At which biaxial strain in the (010) plane does the in-plane stress of Pb6SeS5 (C2/m) reach −0.8 GPa, within 0.1 GPa? This is determined by calculations with PBE in VASP. No settings other than -1.5, -0.75, +0.75 and +1.5 % were considered in the calculations.

The search is started at −1.5 %, where −1.5 GPa is obtained.

The next run used +0.75 %, which gave 0.7 GPa. This setting was chosen on the side indicated by physics, since more stretching needs more tensile stress and the preceding value was too low.

By a linear estimate from the last two runs, the target lies at about −0.78 %. The run is made at the nearest available setting, −0.75 %, and gives −0.8 GPa.

This value lies within the tolerance, so the search was concluded after three runs.